Which of the crystals that contain tin reaches the wanted effective electron mass

The aim is to find, among 11 crystals that contain tin, a crystal whose effective electron mass is 0.144 mₑ to within 0.010 mₑ. The effective electron mass was computed with PBE+D3 in SIESTA, one candidate at a time. From earlier calculations, the band gap of each candidate is known. We list these values here.

```
candidate,structure,band gap (eV)
SiSnPb2O6,R-3,1.047
Si2SnS3O3,P1,1.695
Mg3Si2SnN6,P31m,0.383
SrSnO3,Pnma,1.623
Cd4SiSnO8,P2/m,0.559
MgSnO2,P4mm,1.433
Mg2SnO4,Imma,2.287
Cs2CdSnBr5Cl,Amm2,0.656
Si2SnS6,C2,1.226
Mg2SiSnP4,I-4,1.631
ZnSnO3,Pnma,0.886
```

The choice is guided by earlier results for crystals that contain tin: those with a larger band gap mostly also have a larger effective electron mass. A first calculation for SiSnPb2O6 gives 0.457 mₑ. The value lies above the target. A crystal with a smaller band gap is therefore next: Cd4SiSnO8, whose band gap is 0.559 eV. It gives 0.152 mₑ. This crystal therefore meets the requirement, and no further candidates need to be calculated.